**Finding the biaxial strain in the (0001) plane at which Si5GeN8 (R-3m) reaches a target band gap**

Problem: for Si5GeN8 (R-3m), which biaxial strain in the (0001) plane brings the band gap to 2.11 eV within 0.02 eV? Each trial is a GFN1-xTB calculation in tblite 0.8.0. Only the settings 0, +0.8, +1.6 and +2.4 % can be used for runs.

A first run at +1.6 % yields 1.82 eV. One run below the target fixes no direction, so a second is made at +2.4 %, giving 1.66 eV. A linear estimate gives about +0.15 %. The nearest setting that can be run is 0 %. It gives 2.12 eV. The result meets the target 2.11 eV within the tolerance, so no further run is needed.